**Matching a required density within a set of crystals of space group P6_3/mmc**

The task is to find which of 12 crystals of space group P6_3/mmc has a density of 7.109 g/cm³, within 0.400 g/cm³. The density is calculated with PW91 in GPAW, one candidate at a time.

The following table lists the known mean atomic mass of every candidate.

```
candidate  mean atomic mass (u)
NbW2C3                       83
Si                           28
MoB2                         39
TiGe                         60
NbC                          52
Pd2Ge                        95
C                            12
ReB2                         69
Al                           27
MoN2                         41
TaGe                        127
WN2                          71
```

Earlier results for crystals of space group P6_3/mmc show that those with a higher mean atomic mass mostly have a higher density. This guides the choice of the next candidate.

The search starts with ReB2. Its density is 12.538 g/cm³. To bring the value down, we move to a lower mean atomic mass and take Al, at 27 u. The calculation gives 2.688 g/cm³. A straight line through the last two results puts the target at a mean atomic mass of about 46 u. Of the remaining candidates, MoN2 comes nearest, at 41 u, and it gives 7.197 g/cm³. Since the result is within the tolerance, the search has found its crystal.